Which of 12 crystals of space group I-4m2 has a Debye temperature of 224.8 K, to within 20.0 K? To answer this, candidates are calculated one after another with PET-OMAD-S in UPET.

The mean atomic mass of each candidate is already known and is listed below.

```
candidate,mean atomic mass (u)
Al3Sb2As,66.6
Sc2SnTe4,102.7
MgHg2Te3,134.7
Hg5Se4S,135.1
ZnHg2Te3,141.6
Al2InAsN2,45.3
Al2GaN3,27.6
AlGa2SbP2,58.4
La3Ge2N3O4,55.7
Al2InAs2P,58.3
Mg5TeSe4,56.5
AlSnBrN2,50.7
```

For crystals of space group I-4m2, earlier results indicate that the Debye temperature is mostly lower where the mean atomic mass is higher. This trend is used to choose the next candidate. The first candidate is ZnHg2Te3, with a calculated Debye temperature of 150.0 K. Since the result is too low, the search moves to a lower mean atomic mass. The candidate Hg5Se4S, whose mean atomic mass is 135.1 u, gives 144.0 K. Contrary to expectation, the result for Hg5Se4S moves away from the target. Since the mean atomic mass does not account for everything, the search is continued. As the result falls short of the target, the next candidate should have a lower mean atomic mass. Sc2SnTe4, at 102.7 u, is chosen and yields 233.4 K. This result matches the target within the tolerance, so the crystal is the one being looked for. The search required three runs.